Task for Sn2SeS3 (R-3m): tune the share of Sn replaced by Ge until the Young's modulus hits 88.5 GPa, within 1.0 GPa. All runs use PET-OMAD-S in UPET 0.3.1. The setup allows runs at 0, 25, 50, 75 and 100 % and at no other settings.

At 50 % the calculation returns 71.8 GPa. The result lies below the target. To find out which way to go, we run at 0 % and get 64.7 GPa. The last step goes the wrong way. We switch to 100 %, on the other side, and get 89.2 GPa. That lies close enough to 88.5 GPa, and the search ends after three runs.